The runs below search 10 crystals that contain zinc for one whose band gap is 0.62 eV, allowing 0.10 eV either way. Each run covers one candidate and uses LDA in GPAW 26.7.0. Structural relaxation was done beforehand with PBEsol, and the values here were calculated on those structures.

For every candidate, the mean atomic mass is already known. It is given in the following table.

```
candidate,structure,mean atomic mass (u)
ZnHg3Se2S2,P3m1,111
ZnSiO3,R-3c,28
Mg2ZnO3,I4/mmm,27
ZnGeN2,Ima2,42
Zn2Hg4Te3Se3,Pm,129
ZnSiN2,Pna2_1,30
Zn2GaCuS4,I-42m,49
ZnCdTe2,P3m1,108
TiZnCdSnO6,R3,44
MgZn2Cd3Te6,P3m1,105
```

Among crystals that contain zinc, earlier results suggest that the band gap mostly falls as the mean atomic mass rises. The search uses this to choose the next candidate.

The search begins with TiZnCdSnO6, which gives 2.31 eV. Too high, so the next choice is ZnCdTe2, whose mean atomic mass is higher (108 u). The result is 0.59 eV. It matches the target of 0.62 eV, so the search ends here.